Which of these 12 crystals that contain antimony has a density of states near the Fermi level of 0.466 states/eV per atom, to within 0.010 states/eV per atom? We work through them one at a time with PBEsol in the unnamed plane-wave code.

For each candidate, the mean nearest-neighbour distance is known from earlier calculations and is given in the following table.

```
candidate,structure,mean nearest-neighbour distance (Å)
CaCuSb,P6_3/mmc,2.78
Mg6AgSb,Amm2,2.95
Hf3W3Sb2,R32,2.70
Fe3Ag3Sb2,P4mm,2.65
CuSnSb,Pmn2_1,2.57
SbP3,Pm,2.36
NbSbTe4,Cmmm,2.79
BaCrSb2,I4/mmm,2.98
Ga2InSb2N,P3m1,2.38
Ga2SbAsN2,P3m1,2.14
HgSbSe2,R-3m,2.90
AuSn2Sb2,C222,2.90
```

Among crystals that contain antimony, a larger mean nearest-neighbour distance mostly goes with a higher density of states near the Fermi level, according to earlier results. This tells us where to look first. For CuSnSb, the first candidate, the density of states near the Fermi level is 0.397 states/eV per atom. Too low. The next candidate is Hf3W3Sb2, with a larger mean nearest-neighbour distance of 2.70 Å, and it gives 0.436 states/eV per atom. From the two latest results, a straight line gives a mean nearest-neighbour distance of roughly 2.80 Å. Among those left, NbSbTe4 is nearest with 2.79 Å, and its result is 0.467 states/eV per atom. The result lies within the tolerance, so this crystal is the one we wanted.